Calculations with PET-MAD-S 1.6+D3(BJ) in UPET, one candidate at a time, are used to find which of 12 crystals of two elements has a volume per atom of 17.0 Å³, allowing 0.9 Å³.

The table below lists the mean atomic mass of each candidate, which is already known.

| candidate | mean atomic mass (u) |
|---|---|
| TiCl4 (P2/c) | 37.93 |
| SnO2 (I-42d) | 50.24 |
| Al2O3 (Pbcn) | 20.39 |
| PdO (P4_2/mmc) | 61.21 |
| TeBr4 (I4_1/amd) | 89.44 |
| ZnSe (R3m) | 72.18 |
| PtS2 (CdI2 type) | 86.40 |
| Mg2Sn (antifluorite) | 55.77 |
| FeSi (P2_13) | 41.97 |
| BiBr3 (P2_1/c) | 112.17 |
| Li3Sb (Fm-3m) | 35.65 |
| InP (zinc blende) | 72.90 |

Earlier results for crystals of two elements offer a useful guide: among them, a higher mean atomic mass mostly goes with a larger volume per atom. That pattern shapes the choice of which candidate to try.

To start with, TeBr4 is calculated and gives 34.0 Å³.

That is too high, so the next candidate should have a lower mean atomic mass: Li3Sb, with 35.65 u. It gives 16.7 Å³.

This result is close enough to the target of 17.0 Å³, which makes this crystal the one sought.